## Tuning the minimum direct gap of KNbS3 (R3m) by changing the strain along [0001] under uniaxial stress

Our goal was a minimum direct gap of 1.418 eV, within 0.004 eV, for KNbS3 (R3m). The question was which strain along [0001] under uniaxial stress gave this, and we found out by calculation with PBE in VASP. We could only run calculations at -1.5, -0.75, 0, +0.75 and +1.5 %, so we limited the search to these settings.

The first run, at +1.5 %, gave 1.343 eV. We had started at one end of the range, and the result there was already too low. Because no setting lay further out on that side, the search could only continue in the other direction. The next run used 0 % and returned 1.385 eV. We drew a straight line through the last two results. It crossed the target at about −1.18 %, so we ran the nearest available setting, −1.5 %, and got 1.428 eV. Between −1.5 % and 0 % the value had crossed the target. A run at −0.75 %, between the two, gave 1.406 eV. We had run out of settings to try. The two neighbouring settings −1.5 % and −0.75 % bracketed the target of 1.418 eV, yet both missed the tolerance. Of the two, −1.5 % came closer, giving 1.428 eV. A linear estimate between them put the target at roughly −1.16 %.